Finding the strain along [110] under uniaxial stress that sets the volume per atom of CdGeAs2 (I-42d)

We look for the strain along [110] under uniaxial stress at which CdGeAs2 (I-42d) has a volume per atom of 25.6 Å³, within 0.1 Å³. The runs use AM05 in VASP. The available settings are -3, -1.5, 0, +1.5 and +3 %. No other settings can be run.

A first calculation at 0 % returns 25.3 Å³.

The value so far is too low. Since stretching a crystal usually gives it more volume, the next setting is +3 %. It gives 25.6 Å³. This is within the tolerance, so the search ends.